**A search of crystals of four elements for a target density**

In this example we ask which of 12 crystals of four elements has a density of 6.22 g/cm³, within 0.10 g/cm³. The density is calculated for one candidate at a time, using r2SCAN+D3(BJ) in VASP. Before we begin, we collect the known values of mean atomic mass for all candidates in a table.

```
candidate	mean atomic mass (u)
Hf2TiSe5S (P3m1)	92
AlB3P2N2 (P2_1/m)	19
TiPtTe2Se2 (Cm)	109
Al2B2PN3 (Fmm2)	19
GaInSeS (P6_3mc)	74
TaBiP2Cl2 (P-6m2)	87
ZrHfSnS6 (P3m1)	65
Li2MgHgF6 (P4/mmm)	35
In2Sb2SeS (Pm)	97
RbCd2AsSe (I-4m2)	93
NbMo3Se3S5 (P3m1)	65
Sc5SbTe7Se2 (P3m1)	93
```

To choose among the candidates, we can draw on earlier results for crystals of four elements. In these, crystals with a higher mean atomic mass mostly have a higher density.

1. Our starting candidate is RbCd2AsSe, whose density is found to be 4.63 g/cm³.
2. Since the value is too low, the next candidate should have a higher mean atomic mass. We take TiPtTe2Se2 (109 u) and find 7.55 g/cm³.
3. If we draw a straight line through the last two results, we expect the target near a mean atomic mass of 102 u. The closest remaining crystal is In2Sb2SeS (97 u), which yields 5.07 g/cm³.

In summary, the search closes without a result. The results so far and the guiding rule point to a mean atomic mass between 97 u and 109 u, but no untried candidate lies in that range. Across three runs, the closest value was 5.07 g/cm³, obtained for In2Sb2SeS.